The task: find, among 12 single layers, one with an ionisation energy of 7.0 eV, to within 0.1 eV. Each candidate is calculated separately with PBEsol in VASP. Here is the band gap for each candidate, taken from earlier calculations.

```
candidate    band gap (eV)
In3Te2S               1.75
CdGeBr2Cl4            2.23
ZnCdI4                2.17
Al2PBr                0.46
TaSeSI2               1.34
Bi4Sb2Te2S7           0.94
Hf3TeSe2S3            0.44
HfSn3Se6S2            0.24
Ge2BrN                0.82
ZnGeCl6               2.66
Bi6Te6SeS2            0.86
ZnWO4                 3.54
```

For single layers, a larger band gap mostly means a higher ionisation energy. We use this to choose the next candidate.

The first candidate is ZnCdI4. Its ionisation energy comes out at 6.1 eV.

This is too low. So the next crystal should have a larger band gap. We take ZnGeCl6, with band gap 2.66 eV. It gives 7.6 eV.

A straight line through the last two results puts the target at a band gap of about 2.46 eV. Of the remaining candidates, CdGeBr2Cl4 comes nearest (2.23 eV). It gives 7.3 eV.

The search ends here without a match. The results so far and the search rule place the wanted band gap between 2.17 eV and 2.23 eV. No untried candidate falls in that range. The closest result is that of CdGeBr2Cl4, at 7.3 eV.